### The minimum optical phonon frequency of crystals of space group R3m and the choice of one crystal to match a target

The exercise asked which of 12 crystals of space group R3m had a minimum optical phonon frequency of 31.0 cm⁻¹, within 3.0 cm⁻¹. The minimum optical phonon frequency was calculated with MACE-MPA-0 in MACE 0.3.16, one candidate at a time.

Earlier calculations had given the bulk modulus for every candidate. These values are collected in the following table.

```
candidate   bulk modulus (GPa)
GeBiSbTe4                   39
Zr2Ti2MoC5                 256
HfTiNb2Si4                 122
Ti5AlRuC3                  173
Al6GaAs6P                   84
HfTiAl4C5                  204
Cu4GeP10                    57
LuScO3                     153
Li2AlAuAs2                  56
AlGaPN                      88
NbVCS                      135
AlIn4As5                    55
```

For crystals of space group R3m, earlier results indicated that a higher bulk modulus mostly went with a higher minimum optical phonon frequency. We used this to choose among the candidates.

For the first candidate, LuScO3, the calculation gave 110.3 cm⁻¹. Since the last result was too high, a candidate with a lower bulk modulus was taken. For GeBiSbTe4 (39 GPa), 16.7 cm⁻¹ was obtained. A straight line through the last two results put the target at a bulk modulus of about 56 GPa. Of the remaining candidates, Li2AlAuAs2 came nearest, at 56 GPa, and gave 40.9 cm⁻¹. The linear estimate from the last two runs was a bulk modulus of about 49 GPa. Among the crystals left, AlIn4As5, at 55 GPa, was nearest, and its calculation gave 30.8 cm⁻¹. The value was close enough to 31.0 cm⁻¹, and the search stopped with this crystal.